To find which of 11 crystals of two elements has a minimum direct gap within 0.100 eV of 4.404 eV, I calculated the candidates in turn with PBE+D3, using CP2K 2026.2. The structures themselves come from an earlier relaxation with PBE. I already had the mean atomic mass for all of them:

```json
[
  {"candidate": "Ag2O3", "structure": "Fdd2", "mean atomic mass (u)": 53},
  {"candidate": "AlAs", "structure": "zinc blende", "mean atomic mass (u)": 51},
  {"candidate": "AlN", "structure": "zinc blende", "mean atomic mass (u)": 20},
  {"candidate": "GaP", "structure": "wurtzite", "mean atomic mass (u)": 50},
  {"candidate": "SnC", "structure": "zinc blende", "mean atomic mass (u)": 65},
  {"candidate": "BaSe", "structure": "rock salt", "mean atomic mass (u)": 108},
  {"candidate": "MgTe", "structure": "zinc blende", "mean atomic mass (u)": 76},
  {"candidate": "Si3N4", "structure": "P6_3/m", "mean atomic mass (u)": 20},
  {"candidate": "SiO2", "structure": "Pna2_1", "mean atomic mass (u)": 20},
  {"candidate": "GeO2", "structure": "Pbcn", "mean atomic mass (u)": 35},
  {"candidate": "Ga2O3", "structure": "R-3c", "mean atomic mass (u)": 37}
]
```

Among crystals of two elements, a higher mean atomic mass has mostly gone with a smaller minimum direct gap in earlier results. I let that steer which candidate to try. First up was AlAs, at 1.766 eV. That was too low. I tried Si3N4 next, with a mean atomic mass of 20 u, which is lower, and found 4.424 eV. So this is the crystal I was looking for, and I stopped after two runs.